At which biaxial strain in the (10-10) plane does the strain normal to the plane of Ba2SrSi6 (P-3m1) come to 1.0 %, within 0.1 %? Runs with PBEsol in GPAW 26.7.0 were made to find out. The set of settings was fixed in advance at -1.5, -0.75, +0.75 and +1.5 %, so runs could be made at these values only.

At +0.75 %, the first run gave −0.5 %.

So far the value had been too low. It is known that a crystal that is stretched in a plane usually gets thinner across it. On that basis −1.5 % was chosen next, and it gave 1.0 %.

The value lay within the tolerance, which ended the search.